The aim was to find which of 9 crystals that contain germanium had a volume per atom of 10.880 Å³, within 0.600 Å³. The volume per atom was calculated for one candidate at a time with PET-OMAD-S in UPET. The table below gives the known mean atomic mass of each candidate.

| candidate | structure | mean atomic mass (u) |
|---|---|---|
| Hf3Ge | Pm-3n | 152.03 |
| Ge4SnPb4C | R3m | 125.00 |
| TiGe2 | Fddd | 64.38 |
| GeSn7Sb4 | P2 | 115.89 |
| Zn2GePbO6 | R3 | 50.66 |
| Ti2GeO6 | C222 | 29.37 |
| Si7GeC8 | F-43m | 22.83 |
| Cd2Ag4GeSnS8 | Pm | 69.01 |
| Si2Ge3 | R3m | 54.81 |

For crystals that contain germanium, earlier results indicated that the volume per atom is mostly larger where the mean atomic mass is higher. This was used to pick candidates.

The first calculation, for Si2Ge3, gave a volume per atom of 21.547 Å³.

The result was above the target, and the next candidate was chosen with a lower mean atomic mass. This was Si7GeC8 (22.83 u), which gave 10.532 Å³.

This crystal satisfied the target within the tolerance, and no further candidates were checked.